At which share of K replaced by Rb does the volume per atom of KCl (rock salt) come to 33.9 Å³, within 0.2 Å³? Calculations with PBEsol in VASP answer this. Results are available for 0, 25, 50, 75 and 100 %, and nowhere in between.

A first calculation at 50 % yields 32.9 Å³. At this point the value is too low. To find out which way to go, a run at 100 % is added, and it gives 35.0 Å³. A straight line through the last two runs reaches the target at about 74 %. The nearest available setting is 75 %, which gives 34.0 Å³. That result is close enough to 33.9 Å³, and the search stops after three runs.